For CrWN2 (P-6m2), we are looking for the biaxial strain in the (0001) plane that gives a net spin moment per atom of 0.280 μB within 0.006 μB. Each run is a revPBE calculation in SIESTA. Before these calculations, we relaxed all structures with PBEsol. Runs are only possible at -1.5, -1, -0.5 and 0 %.

Starting from 0 %, we get 0.325 μB.
A value that is too high from the very end of the range narrows things down to one side. Our next run therefore used -0.5 %, and it returned 0.282 μB.
That result falls inside the tolerance, which completes the search.